## Matching a set minimum direct gap within crystals that contain lithium

Target: a minimum direct gap of 1.735 eV, give or take 0.200 eV. Candidates: 13 crystals that contain lithium. Method: LDA in VASP 6.6.1, one crystal per run. The crystal structures were relaxed beforehand with r2SCAN, a different method from the one used here. The mean atomic mass is known for all candidates. Here it is:

```
candidate   structure  mean atomic mass (u)
LiGaSeS    I2_12_12_1                  46.9
Ba2Li2CS        P-6m2                  55.4
Li2PbF6          P321                  37.2
LiGaSe2         I-42d                  58.7
Li2GeF6          P321                  22.3
Li2S         P6_3/mmc                  15.3
LiYS2           I-42d                  40.0
Li3PO4           Pnma                  14.5
Li4TiCO6           C2                  15.3
LiWBiO6          Imma                  55.1
Na5LiC6          Imm2                  16.2
KLiTa2O6          R3m                  50.4
LiGaMo2O8         P-1                  33.0
```

For crystals that contain lithium, earlier results point one way: a higher mean atomic mass mostly comes with a smaller minimum direct gap. The choice of candidate follows this.

First candidate: Ba2Li2CS. Its minimum direct gap comes out at 0.580 eV.

The value falls short. A lower mean atomic mass should help, so LiYS2, at 40.0 u. It gives 2.981 eV.

Join the last two results with a straight line and the target falls at a mean atomic mass near 48.0 u. We take LiGaSeS, with 46.9 u, and get 2.422 eV.

A straight line through the last two results puts the target at a mean atomic mass of about 55.4 u. Of the candidates left, LiWBiO6 comes nearest, at 55.1 u, and gives 1.638 eV.

That settles it. This crystal is the one looked for.